At which pressure does the change in volume per atom of NiHg4 (Im-3m) come to -5.48 %, within 0.20 %? Calculations with r2SCAN, run in VASP 6.6.1, are used to answer this. Runs are restricted to the settings 1.5, 3, 4.5 and 6 GPa.

A first run at 6 GPa gives -6.96 %. An extreme setting was used first and produced a result below the target. Only one side of the range is left to search. 3 GPa gave -3.92 %.

A straight line through the last two runs reaches the target at about 4.5 GPa. The nearest available setting, 4.5 GPa, gives -5.52 %. This result lies within the tolerance, so no further runs are needed. Total: three runs.